Looking for the right Young's modulus among crystals that contain tellurium

The question is which of 10 crystals that contain tellurium reaches a Young's modulus of 27.2 GPa, give or take 0.9 GPa. Each candidate gets its own PET-MAD-S 1.6 calculation in UPET.

From earlier calculations we already know the volume per atom for every candidate. The table lists them.

```
candidate    structure  volume per atom (Å³)
Mg2HgTe2S         P3m1                 30.57
ZnSnTe2         P4/mmm                 27.90
Na4MgTe2Br2     I4/mmm                 27.14
PdPtTe2            R3m                 23.63
Be3Cd4Te6Se        R3m                 28.72
Sn2Te2SeS           Pm                 29.60
Li3TlTe2Se      P4/mmm                 28.78
In3Te4           Fd-3m                 34.36
Li3SbTe4          Cmmm                 25.56
AlGa2Au3Te6         Cm                 30.75
```

Earlier results for crystals that contain tellurium show that those with a larger volume per atom mostly have a lower Young's modulus. We can use that to guide the choice.

Our first calculation is for PdPtTe2, and it gives 52.2 GPa. The value being too high, the search turns to Sn2Te2SeS, which has a larger volume per atom (29.60 Å³). Its calculated value is 27.1 GPa. This one meets the target of 27.2 GPa within the tolerance, which makes it the crystal we were after.